# Finding the pressure that gives NiPd2PtSi4 (Pm) a target volume per atom

Using PET-MAD-S 1.6 in UPET 0.3.1, we looked for the pressure at which the volume per atom of NiPd2PtSi4 (Pm) equals 13.89 Å³ to within 0.02 Å³. Runs are only possible at the following settings: 0, 1.5, 3, 4.5 and 6 GPa.

A first run at 0 GPa comes out at 14.16 Å³. Our current value is too high. Physics points the way here: pressure lowers the volume per atom. Following that, we moved to 1.5 GPa and obtained 14.03 Å³. A straight line through the last two runs reaches the target at about 3.1 GPa. The nearest available setting is 3 GPa, and it gives 13.90 Å³. This lies within the tolerance of the target, so the search ends here, after three runs.